At which strain along [001] under uniaxial stress does the band gap of HfO2 (P4_2/nmc) reach 7.829 eV, within 0.003 eV? We answer this with GLLB-SC calculations in GPAW 26.7.0. All structures had first been relaxed with a separate method, PBE. Keep in mind that runs can be done at -1, -0.5, 0, +0.5 and +1 % and nowhere in between.

At 0 %, the first result is 7.821 eV. We are too low, and a single run says nothing about the direction. So we also run at +1 %, which gives 7.837 eV. A linear estimate from the last two runs points to about +0.50 %, so we run at +0.5 %, the closest setting, and get 7.829 eV. That is close enough to the target of 7.829 eV, and we are done after three runs.